We want the biaxial strain in the (0001) plane at which Hf (hcp) has a density of 13.59 g/cm³. A deviation of up to 0.04 g/cm³ is acceptable. The calculations use AM05 in VASP 6.6.1. Runs are available only at -2, -1, 0, +1 and +2 %.

First run: at +2 %, the result is 13.40 g/cm³. At this point the value is too low. A known fact helps here: stretching a crystal usually lowers its density. It points the search toward 0 %. The value for 0 % is 13.76 g/cm³. By a linear estimate, the target lies at about +0.9 %. The nearest setting available is +1 %, which yields 13.58 g/cm³. This falls within the tolerance. No further runs are needed.